## Selecting one of the crystals with the zinc-blende structure by its maximum zone-centre phonon frequency without LO shift

I am looking for a crystal among 10 crystals with the zinc-blende structure whose maximum zone-centre phonon frequency without LO shift is 575 cm⁻¹, give or take 20 cm⁻¹. Each candidate is calculated separately with PBEsol in the unnamed plane-wave code.

For each candidate, the bulk modulus is known from earlier calculations:

| candidate | bulk modulus (GPa) |
|---|---|
| SiC | 221.68 |
| AlN | 200.34 |
| GaN | 188.20 |
| GaP | 84.90 |
| CuTe | 66.50 |
| TiC | 174.01 |
| GaAs | 69.32 |
| GaBi | 41.78 |
| GaSb | 50.55 |
| HgSe | 51.56 |

I picked the candidate using earlier results for crystals with the zinc-blende structure, where the maximum zone-centre phonon frequency without LO shift is mostly higher when the bulk modulus is higher.

I began with GaSb. Its maximum zone-centre phonon frequency without LO shift comes out as 218 cm⁻¹. Since the result is below the target, I picked a crystal with a higher bulk modulus: TiC, at 174.01 GPa. It gives 561 cm⁻¹. That matches the target of 575 cm⁻¹, and the search ends after two runs.